Selecting from crystals of space group I-42d a crystal of given effective hole mass

There are 8 crystals of space group I-42d to choose from, and the aim is an effective hole mass of 0.37 mₑ, within 0.01 mₑ. Each candidate's effective hole mass is computed separately at the rSCAN level in VASP.

From earlier work, the band gap is available for each of the candidates, and is collected in the following table.

\begin{tabular}{lr}
\hline
candidate & band gap (eV) \\
\hline
LiGaTe2 & 2.051 \\
CaPbP2 & 1.055 \\
LiGaSe2 & 2.651 \\
LiInTe2 & 1.866 \\
LiAlTe2 & 2.723 \\
MgSiP2 & 1.608 \\
MgPbP2 & 0.738 \\
SiO2 & 6.549 \\
\hline
\end{tabular}

Which candidate to try is decided with reference to crystals of space group I-42d, for which earlier work shows that a larger band gap is mostly accompanied by a larger effective hole mass. The calculation for LiAlTe2, the first candidate, yields 0.46 mₑ. The next candidate, LiGaSe2, has a smaller band gap, namely 2.651 eV, since the last result was too high. Its value is 0.49 mₑ. The calculation for LiGaSe2 runs counter to the rule of thumb and takes the result further from the target. Clearly, the band gap is not the whole story, and the search continues. To lower the result, a candidate with a smaller band gap is needed, and LiGaTe2 (2.051 eV) is calculated next, giving 0.38 mₑ. This crystal therefore meets the requirement, and the search is complete.